# Which of the crystals that contain tungsten reaches the wanted volume per atom

Out of 12 crystals that contain tungsten, one with a volume per atom of 13.5 Å³ is sought, within 0.2 Å³. Each candidate is calculated in turn with r2SCAN in the unnamed plane-wave code. The candidates and their known mean atomic masses are as follows.

| candidate | structure | mean atomic mass (u) |
|---|---|---|
| TaWMoC3 | P3m1 | 83 |
| BaCaWPbO6 | I-4 | 66 |
| Ta3WMo2 | P4/mmm | 153 |
| ZrTiTa2W2 | Pmma | 145 |
| Al3Ru3W2 | P-6m2 | 94 |
| CoWSi2 | P4/mmm | 75 |
| TiW5N6 | P-31m | 88 |
| RbKW2O6 | Fm-3m | 59 |
| ZrTiW2N2 | Amm2 | 89 |
| W2GeC | R-3m | 113 |
| TaWSiC | P3m1 | 101 |
| TaWMoAs3 | R3 | 114 |

Previous results for crystals that contain tungsten suggest a link: a higher mean atomic mass mostly comes with a larger volume per atom. The choice of candidates follows this.

Ta3WMo2 is calculated first. The result is 16.7 Å³.

Too high. The search moves to a lower mean atomic mass and takes TaWMoAs3 (114 u). Its result is 16.6 Å³.

Since the value is too high, CoWSi2 is chosen next for its lower mean atomic mass, 75 u. It gives 12.4 Å³.

Joining the last two results by a straight line suggests a mean atomic mass of about 85 u. TaWMoC3, at 83 u, is the nearest remaining candidate and gives 10.6 Å³.

The rule of thumb fails for TaWMoC3, whose result moved away from the target. The mean atomic mass is only part of the picture. The search goes on. Since the value is too low, W2GeC is chosen next for its higher mean atomic mass, 113 u. It gives 13.5 Å³.

The result meets the target value 13.5 Å³. This crystal is the one sought, found after five runs.